At what pressure does the density of ZrGeO4 (I4_1/a) reach 6.07 g/cm³, to within 0.02 g/cm³? This is answered with a series of PET-OMAD-S calculations in UPET 0.3.1. The workflow supports runs at the following settings only: 0, 5, 10 and 15 GPa.

Starting at 15 GPa gives a value of 6.45 g/cm³. Because pressure raises the density and the current value is too high, the workflow selects 5 GPa as the next setting. It returns 6.21 g/cm³. The last two runs, joined by a straight line, point to about -0.8 GPa. Running at the nearest available setting, 0 GPa, gives 6.07 g/cm³. As this falls within the tolerance, the search is complete after three runs.